Which of the crystals of space group P3m1 that contain tellurium has the wanted lattice parameter a

Calculations in VASP 6.6.1 with r2SCAN+D4 give the lattice parameter a of one candidate at a time. The search covers 10 crystals of space group P3m1 that contain tellurium. The target is 4.58 Å, within 0.03 Å. The mean atomic mass of each candidate is already known:

```
candidate   mean atomic mass (u)
Hg6TeSe3S2                136.01
Cd6TeSe3S2                 91.92
GaIn3Te4                  115.57
Mg3Te2Se                   67.85
MgHgTe2                   120.02
Zn4Te3Se                   90.41
Hg4Te3Se                  158.02
Ga4TeSeS2                  68.70
In4TeSeS2                  91.25
Al4TeSeS2                  47.33
```

The choice is guided by earlier results. In crystals of space group P3m1 that contain tellurium, a higher mean atomic mass mostly comes with a larger lattice parameter a.

1. First up: Cd6TeSe3S2, with a lattice parameter a of 4.31 Å.
2. This falls short. A higher mean atomic mass should help, so GaIn3Te4 is tried. Its mean atomic mass is 115.57 u, its result 4.26 Å.
3. For GaIn3Te4, the value went the wrong way. So mean atomic mass alone does not decide the result. We continue. As the value lies below the target, the search continued with Hg4Te3Se, which has a higher mean atomic mass of 158.02 u and gives 4.56 Å.

Close enough. This is the crystal with a result near 4.58 Å, and no more candidates are needed.